The question here is at which biaxial strain in the (11-20) plane the density of AlGaO3 (R3c) reaches 5.227 g/cm³, within 0.010 g/cm³. Calculations with PBE+D3 in SIESTA are used to answer it. The available settings are limited to -2, -1, 0, +1 and +2 %, and no runs are possible between or beyond them.

The first run, at 0 %, gives 5.156 g/cm³.

The value so far is too low. Since stretching a crystal usually lowers its density, the next run moves to −1 %, which gives 5.226 g/cm³.

This meets the tolerance, and no further runs are needed.